## Matching the density to a target across crystals that contain palladium

Which of 12 crystals that contain palladium has a density of 5.851 g/cm³, within 0.200 g/cm³? The density is calculated with r2SCAN in VASP, one candidate at a time.

For all candidates, the mean atomic mass is known in advance:

```
candidate          mean atomic mass (u)
AlPd6BBi (P-6)                       98
La3Pd2 (R-3)                        126
Sr2PdPt3 (R-3m)                     144
ZrTiPd2Si4 (Pm)                      58
Cs2PdI6 (I4/mmm)                    126
In2Pd (I4/mmm)                      112
Li2AlPd (F-43m)                      37
La2PdO4 (I4/mmm)                     64
La2Pd4As3P (Amm2)                    96
PdS (P4_2/mmc)                       69
InAuPdSb (F-43m)                    135
BaCaPdO3 (C2/c)                      55
```

Guide for the choice: in earlier results for crystals that contain palladium, the density was mostly higher where the mean atomic mass was higher.

The first candidate is In2Pd, with a density of 9.388 g/cm³. Too high, so next comes a crystal with a lower mean atomic mass: La2PdO4, at 64 u. It gives 7.168 g/cm³. Above the target. Next is Li2AlPd, whose mean atomic mass is lower at 37 u, with a result of 4.375 g/cm³. A straight line through the last two results puts the target at a mean atomic mass of about 51 u. Nearest among the rest is BaCaPdO3 (55 u), which gives 5.918 g/cm³. That is the crystal sought. Search complete after four runs.